Out of 12 crystals of space group P-43m, which one has a maximum zone-centre phonon frequency without LO shift of 616.9 cm⁻¹, within 20.0 cm⁻¹? We calculate maximum zone-centre phonon frequency without LO shift one candidate at a time with PBE in VASP. From earlier calculations we already know the bulk modulus for every candidate. The table lists them.

| candidate | bulk modulus (GPa) |
|---|---|
| Sc3GaN4 | 142 |
| Na3CuI4 | 14 |
| Mg4TeSe3 | 42 |
| NaAg3Cl4 | 26 |
| Si7Sn | 79 |
| SrLi3InTe4 | 27 |
| SrLi3AlTe4 | 30 |
| Zn4TeSe3 | 52 |
| CaMg7Si4 | 51 |
| Ga3InN4 | 155 |
| SrLi3GaTe4 | 28 |
| Si3Sn5 | 49 |

Here's a helpful pattern: among crystals of space group P-43m, the bulk modulus and the maximum zone-centre phonon frequency without LO shift tend to rise together. A higher bulk modulus mostly means a higher maximum zone-centre phonon frequency without LO shift.

1. We start with SrLi3AlTe4, and its maximum zone-centre phonon frequency without LO shift comes out at 362.6 cm⁻¹.
2. Too low. Next is Sc3GaN4, whose bulk modulus is higher at 142 GPa, and it gives 611.9 cm⁻¹.

This crystal fits, and the search ends after two runs.